We have 12 crystals that contain rhodium and want the one with a density of states near the Fermi level of 0.336 states/eV per atom, allowing 0.030 states/eV per atom. The density of states near the Fermi level is calculated with PBE in Elk for one candidate at a time.

The table below lists the mean atomic mass of each candidate, which is already known.

```
candidate           mean atomic mass (u)
RhGe (NiAs type)                    87.8
ZrRh (CsCl type)                    97.1
AlRh (P3m1)                         64.9
RhRu (P2/m)                        102.0
La2ZnRh (P4/mmm)                   111.5
RhGe (wurtzite)                     87.8
RhTe2 (CdI2 type)                  119.4
Cu6PtRh (P-6m2)                     84.9
Al2NiRh (P4/mmm)                    53.9
RhGe (CsCl type)                    87.8
Al3Rh (Cu3Au type)                  46.0
AlRh (CsCl type)                    64.9
```

For crystals that contain rhodium, a higher mean atomic mass mostly goes with a higher density of states near the Fermi level, according to earlier results. This helps us decide which candidate to try.

Starting with Cu6PtRh, we get a density of states near the Fermi level of 0.585 states/eV per atom. The result is above the target. We therefore pick a crystal with a lower mean atomic mass, AlRh (P3m1) (64.9 u), and get 0.716 states/eV per atom. With AlRh (P3m1), the result moved the wrong way. The rule of thumb does not always hold, so other things besides the mean atomic mass matter. The search continues. Since we are above the target, we move to a lower mean atomic mass and try Al3Rh, with a mean atomic mass of 46.0 u. This gives 0.329 states/eV per atom. This is within the tolerance, so this crystal is the one we were looking for.